Here the question is which of 12 crystals of two elements has a maximum zone-centre phonon frequency without LO shift of 726.6 cm⁻¹, within 20.0 cm⁻¹. To answer it, I calculate the maximum zone-centre phonon frequency without LO shift with PET-OMat-S in UPET 0.3.1, one crystal at a time. From earlier calculations I already know the mean nearest-neighbour distance of each candidate:

| candidate | structure | mean nearest-neighbour distance (Å) |
|---|---|---|
| Al3Pt5 | Cmmm | 2.623 |
| ZrC12 | Fm-3m | 1.515 |
| TiPt | CsCl type | 2.751 |
| Al2O3 | R-3c | 1.873 |
| Fe4Rh | R-3m | 2.470 |
| TaMo2 | I4/mmm | 2.755 |
| FeSb3 | Im-3 | 2.554 |
| ZnO | zinc blende | 2.004 |
| Mn2Fe3 | Fmmm | 2.428 |
| FeSi2 | P4/mmm | 2.353 |
| NiSb | NiAs type | 2.601 |
| Au2B3 | P6_3/mmc | 2.072 |

For crystals of two elements, earlier results suggest that the maximum zone-centre phonon frequency without LO shift is mostly lower where the mean nearest-neighbour distance is larger. I let this guide the search. My first calculation is for Fe4Rh, and it gives 244.2 cm⁻¹. Since the value is too low, I choose a crystal with a smaller mean nearest-neighbour distance, namely Al2O3 at 1.873 Å. Its result is 718.9 cm⁻¹. That matches the target of 726.6 cm⁻¹, and I stop after two runs.